The question is which of 13 films with (11-20) faces has an ionisation energy of 5.9 eV, within 0.1 eV. The ionisation energy is calculated with LDA in GPAW 26.7.0, one candidate at a time. For the structures themselves, a prior relaxation with r2SCAN was used.

For each candidate, the band gap is available from earlier calculations:

```
candidate          crystal structure             film  band gap (eV)
MgZnTe2(11-20)                   R3m            4.4 Å            2.7
GaInAs2(11-20)                  P3m1            4.1 Å            1.7
Si2Ge(11-20)                    P3m1  3.9 Å, H-capped            2.2
Cs2PtC2(11-20)                 P-3m1           11.5 Å            0.8
AlGa2SbAs2(11-20)               P3m1            6.2 Å            0.2
AlGaSbAs(11-20)                  R3m            4.2 Å            1.5
AlGa4As5(11-20)                  R3m            8.1 Å            1.0
Si4GeSn(11-20)                  P3m1  8.1 Å, H-capped            1.1
AlGeP(11-20)                    P3m1            9.8 Å            0.4
Ga3AlAs4(11-20)                 P3m1            4.0 Å            1.8
AlBN2(11-20)                    P3m1           10.0 Å            2.7
CuSiAsS(11-20)                   R3m            9.4 Å            0.3
GaBN2(11-20)                    P3m1            8.6 Å            2.2
```

The choice is guided by a trend seen in earlier results for films with (11-20) faces: a larger band gap mostly goes with a higher ionisation energy.

The first candidate is AlGaSbAs(11-20), and its ionisation energy comes out as 5.3 eV. The value falls short, so the choice falls on Si2Ge(11-20), which has a larger band gap of 2.2 eV. It gives 5.0 eV. Against expectation, Si2Ge(11-20) lands further from the target, which shows that band gap isn't the only factor. Since the result is below the target, I picked MgZnTe2(11-20), with a larger band gap of 2.7 eV, and got 5.9 eV. Close enough: this is the crystal that was wanted.